A target effective electron mass among crystals of space group C2 that contain sulfur

Which of 10 crystals of space group C2 that contain sulfur comes to an effective electron mass of 0.35 mₑ, within 0.03 mₑ, is found by calculating the candidates one after another with PBE in CP2K.

The starting point is the band gap of each candidate, which earlier calculations have already supplied:

\begin{tabular}{lr}
\hline
candidate & band gap (eV) \\
\hline
Cu6HS2Cl & 0.30 \\
BiSbS3 & 1.04 \\
Sn2TeS3 & 1.26 \\
Cd6TeSe3S2 & 0.51 \\
Na6TeSCl2 & 2.07 \\
MgGa2Se2S2 & 2.01 \\
Si3SO8 & 4.14 \\
Lu2Y2SO5 & 3.57 \\
Li6HS2Cl & 3.45 \\
Zr2TeS3 & 1.18 \\
\hline
\end{tabular}

For crystals of space group C2 that contain sulfur, earlier results suggest a useful rule: where the band gap is larger, the effective electron mass is mostly larger too. This helps decide which candidate to try.

1. The first candidate is Si3SO8, whose effective electron mass comes out at 1.60 mₑ.
2. This is too high, so the next candidate should have a smaller band gap: Cu6HS2Cl, with 0.30 eV. It gives 0.28 mₑ.
3. Following a straight line through the latest pair of results gives a band gap of about 0.50 eV. At 0.51 eV, Cd6TeSe3S2 is the closest candidate left, and it gives 0.06 mₑ.
4. Against expectation, the result for Cd6TeSe3S2 is further from the target than before. The band gap is only part of the story, and the search proceeds. Since the value falls short, the search moves to Sn2TeS3, whose band gap of 1.26 eV is larger. It gives 0.36 mₑ.

With this, the target of 0.35 mₑ is met within the tolerance, and the search among the crystals is over.